Mean nearest-neighbour distance across crystals of two elements: search for a target value

Using UPET with PET-MAD-S 1.6, candidates from 14 crystals of two elements are calculated one by one until one has a mean nearest-neighbour distance of 2.79 Å within 0.04 Å.

For guidance, the known mean atomic mass of each candidate appears in the following table.

| candidate | structure | mean atomic mass (u) |
|---|---|---|
| Ni3Se2 | R32 | 66.80 |
| Ti7Nb2 | P-6m2 | 57.88 |
| CaSi2 | I4_1/amd | 32.08 |
| Li2La | P6/mmm | 50.93 |
| WS3 | P4/nmm | 70.00 |
| InPt3 | Cu3Au type | 175.01 |
| ZnAu | NiAs type | 131.18 |
| Li2O | Pn-3m | 9.96 |
| V4Zn5 | I4/mmm | 58.96 |
| Si3C | P3m1 | 24.07 |
| RbC8 | P6/mmm | 20.17 |
| GeSn | P3m1 | 95.67 |
| Bi2Se3 | R-3m | 130.97 |
| CoP3 | Im-3 | 37.96 |

Earlier results for crystals of two elements show that those with a higher mean atomic mass mostly have a larger mean nearest-neighbour distance. This guides the choice.

1. First up: Li2O, with a mean nearest-neighbour distance of 1.79 Å.
2. That is too low, so a crystal with a higher mean atomic mass is next: Bi2Se3, whose mean atomic mass is 130.97 u. It gives 2.91 Å.
3. With the value too high, GeSn is tried next for its lower mean atomic mass of 95.67 u. Result: 2.64 Å.

Search closed without a match. Based on the results so far and the rule guiding the search, the wanted crystal should have a mean atomic mass between 95.67 u and 130.97 u, but no untried candidate falls in that range. The closest result was that of Bi2Se3, at 2.91 Å.